Target: a mean nearest-neighbour distance of 2.7564 Å for Cu3Ag3Sn2 (Pm), within 0.0004 Å. Setting to vary: strain along [001] under uniaxial stress. Each value is calculated with PET-OMat-S in UPET 0.3.1. Runs are possible only at -1.6, -0.8, 0, +0.8 and +1.6 %.

The first run is at -0.8 %. It gives 2.7597 Å. So far the value is too high. Physics helps here: stretching a crystal usually moves its atoms apart. The next run therefore uses -1.6 % and gives 2.7564 Å. The result lies within the tolerance, so the search is over.